## Target mean nearest-neighbour distance across crystals of three elements

Among 11 crystals of three elements, one with a mean nearest-neighbour distance of 2.83 Å, within 0.02 Å, is sought. Each candidate gets a separate r2SCAN calculation in the unnamed plane-wave code. Each candidate's mean atomic mass is known in advance and listed below.

```
candidate	structure	mean atomic mass (u)
SiGe2Sn	P-4m2	73.01
YAuS2	R-3m	87.50
TaNb4Mo5	P4/mmm	103.23
InAu2Sn	P-6m2	156.87
Cu2GeSe3	Imm2	72.77
ScZnSi	P-6m2	46.14
TaNbMo2	Heusler	116.44
CaRu2O6	P-31m	37.58
NbCo6Mo	P4/mmm	67.81
Zn6As3P	R-3m	64.80
HoNiSb	half-Heusler	115.13
```

The choice draws on earlier results for crystals of three elements: there, a higher mean atomic mass usually comes with a larger mean nearest-neighbour distance. First calculated is YAuS2: 2.40 Å. Too low, so the search moves to a higher mean atomic mass and takes InAu2Sn (156.87 u), which yields 2.83 Å. With this result, the crystal sought is found after two runs.